## The density of crystals that contain oxygen: a search for a given value

Of 14 crystals that contain oxygen, the aim was to identify one with a density of 4.30 g/cm³, to within 0.20 g/cm³. The density was obtained with PBE in GPAW, candidate by candidate.

For all candidates, the mean atomic mass had already been established. It is listed below.

| candidate | mean atomic mass (u) |
|---|---|
| NaFeO2 (C2/m) | 27.71 |
| LiAlO2 (R-3m) | 16.48 |
| ZrHfTi2O8 (I-4) | 41.12 |
| MnAs2O6 (P-31m) | 33.42 |
| ZrHf2TiO8 (I-42m) | 52.01 |
| PbSbAsO6 (P312) | 55.54 |
| Sr4Bi2O (I4/mmm) | 112.06 |
| MgCd3O4 (Pm-3m) | 53.19 |
| Co3Au3O8 (R32) | 63.98 |
| Cs3NbO8 (I-42m) | 51.64 |
| BaHfAl2O6 (P4/mmm) | 46.58 |
| ZrSn2Pb3O9 (Cmm2) | 72.95 |
| Mg2Ti3O8 (C2/m) | 24.63 |
| Cu7AgO4 (P2/m) | 51.39 |

The choice was guided by earlier results for crystals that contain oxygen, in which a higher mean atomic mass mostly went with a higher density. The calculation for ZrHfTi2O8, the first candidate, gave 6.26 g/cm³. This was too high, so a crystal with a lower mean atomic mass was tried next: LiAlO2, with a mean atomic mass of 16.48 u. It gave 3.27 g/cm³. Based on a linear estimate from the last two results, the target corresponded to a mean atomic mass of about 24.97 u. Next came Mg2Ti3O8, the nearest remaining candidate (24.63 u), which gave 3.67 g/cm³. From the last two results, a straight line suggested a mean atomic mass of about 37.47 u. Among those left, MnAs2O6 was nearest at 33.42 u, and its result was 5.08 g/cm³. A straight line through the last two results placed the target at a mean atomic mass of about 28.56 u. Of the remaining candidates, NaFeO2 came nearest, with 27.71 u, and gave 4.22 g/cm³. It was thus the crystal the search had aimed at, and no further candidates were examined.